The search covers 11 crystals of four elements and looks for a mean nearest-neighbour distance of 2.199 Å, allowing 0.030 Å. Candidates are calculated singly with PET-OMat-S, using UPET.

Each candidate's mean atomic mass is already known and serves as a guide. The values are listed below.

| candidate | structure | mean atomic mass (u) |
|---|---|---|
| Zn2SiGeN4 | P2_1 | 35.9 |
| ScMn2InO6 | P-3m1 | 36.6 |
| VCr2WN2 | P4mm | 61.1 |
| BaCeNCl3 | Ima2 | 66.3 |
| ZnIn2TeSe3 | Cm | 94.2 |
| GeSnTeS | R3m | 87.8 |
| Ba2CdWO6 | Fm-3m | 66.7 |
| YMn6Ge2Sn4 | P6/mmm | 79.9 |
| Ga2B2AsN3 | Pmm2 | 34.8 |
| In4As2PN | P-42m | 81.8 |
| ZnSnTeC | I2_12_12_1 | 80.9 |

For crystals of four elements, a higher mean atomic mass has mostly been found together with a larger mean nearest-neighbour distance in earlier results. The search uses this to decide which candidate to calculate next.

For GeSnTeS, the first crystal calculated, the mean nearest-neighbour distance is 2.797 Å. Since the result lies above the target, a crystal with a lower mean atomic mass is taken next: ScMn2InO6, at 36.6 u, which gives 1.994 Å. This is too low, so the next candidate should have a higher mean atomic mass. The choice is VCr2WN2, whose mean atomic mass is 61.1 u, and it gives 2.020 Å. The result falls short of the target, so the search moves to Ba2CdWO6, whose mean atomic mass of 66.7 u is higher. It gives 2.197 Å. Since the result lies within the tolerance around the target of 2.199 Å, this crystal is the one sought, and the search is complete.